Finding the share of Ti replaced by Al that gives Ti2O3 (R-3c) a set volume per atom

At which share of Ti replaced by Al does Ti2O3 (R-3c) reach a volume per atom of 10.59 Å³, within 0.09 Å³? PBE calculations in SIESTA answer this. Runs are possible only at 0, 50, 75 and 100 %.

First, at 75 %, the result is 9.35 Å³. Too low, and one run shows no direction, so a second run follows at 50 %: 9.79 Å³.

A straight line through the last two runs reaches the target near 5 %. The nearest available setting, 0 %, gives 10.57 Å³. This lies within the tolerance. Done after three runs.